# Finding a crystal with a target elastic constant C11 among crystals of space group R32 that contain oxygen

In this example we have 10 crystals of space group R32 that contain oxygen and want to find one whose elastic constant C11 is 339 GPa, within 10 GPa. The elastic constant C11 is calculated for one candidate at a time, using SevenNet-0 in SevenNet. For each candidate we also know the volume per atom from previous calculations. These values are collected in the following table.

| candidate | volume per atom (Å³) |
|---|---|
| RbZn2BCl2O3 | 22.5 |
| SrY2B2O7 | 18.7 |
| YInO3 | 14.2 |
| SnSiO3 | 11.0 |
| YAlO3 | 11.7 |
| ScInO3 | 12.7 |
| ScAlO3 | 10.3 |
| ScGaO3 | 11.0 |
| TiAlO3 | 9.7 |
| YTlO3 | 15.0 |

Earlier work on crystals of space group R32 that contain oxygen shows a trend that helps here, since a larger volume per atom tends to come with a lower elastic constant C11. Following this trend, we can pick the next candidate more sensibly.

To get started, we calculate SnSiO3 and obtain 159 GPa. To bring the value up toward the target, we pick a crystal with a smaller volume per atom, namely TiAlO3 with 9.7 Å³. It yields 333 GPa. This crystal therefore meets the target of 339 GPa within the tolerance, and the search stops after two runs.